### Tuning of the volume per atom of In3SbAsP (Pm) by strain along [100] under uniaxial stress

For In3SbAsP (Pm), the strain along [100] under uniaxial stress giving a volume per atom of 28.730 Å³ within 0.020 Å³ is located with PET-MAD-S 1.6+D3(BJ) calculations in UPET. Runs are restricted to -3.6, -2.4, -1.2 and 0 %, and no other settings can be used.

A first run is made at 0 %, giving 29.009 Å³. It is known that stretching a crystal usually gives it more volume. With the current value too high, -2.4 % was therefore chosen next, and 28.731 Å³ was obtained. This is within the tolerance, and the search ends.